We search among 8 crystals that contain aluminium for a crystal with a band gap of 2.25 eV, within 0.06 eV. We calculate the band gap for one candidate at a time with GLLB-SC in GPAW 26.7.0. All calculations use structures that we first relax with r2SCAN.

All candidates come with a known mean atomic mass, given in the following table.

```
candidate      structure  mean atomic mass (u)
AlIn2N3               Cc                 49.77
AlSb         zinc blende                 74.37
AlIn3N4             C2/m                 53.43
Al3GaSb2As2           Pm                 68.00
Al2AsP            Pmn2_1                 39.96
Al2SbP               R3m                 51.67
AlGa2InAs4            Pm                 72.62
AlIn2Sb3            P3m1                103.65
```

The choice of candidates follows a trend seen in earlier results for crystals that contain aluminium. In these, a higher mean atomic mass usually comes with a smaller band gap. For Al2SbP, the first candidate, the calculation gives 1.22 eV. The value falls short of the target. We therefore choose Al2AsP, whose mean atomic mass is lower at 39.96 u, and obtain 2.92 eV. A linear estimate from the last two results places the target near a mean atomic mass of 44.58 u. The nearest remaining candidate, AlIn2N3 with 49.77 u, yields 1.64 eV. The search ends here without a match. Taken together with the rule that guides the search, the results so far place the wanted crystal at a mean atomic mass between 39.96 u and 49.77 u, yet none of the untried candidates lies in that range. The closest result is that of AlIn2N3, with 1.64 eV.